# Search over share of Cl replaced by Br for a target electronic permittivity in KCl (rock salt)

At which share of Cl replaced by Br does the electronic permittivity of KCl (rock salt) come to 2.60, within 0.01? The question was answered with LDA calculations carried out in VASP. Before these calculations, all structures were relaxed with PBEsol. Runs are available at 0, 25, 50, 75 and 100 % and at no other settings, which means the setting in question can only be one of these.

The search begins at 50 %, where the result is 2.54.

The result falls short of the target, and a second point is needed to tell which way to move. At 75 %, the value is 2.60.

The result is within the tolerance of the target, which concludes the search.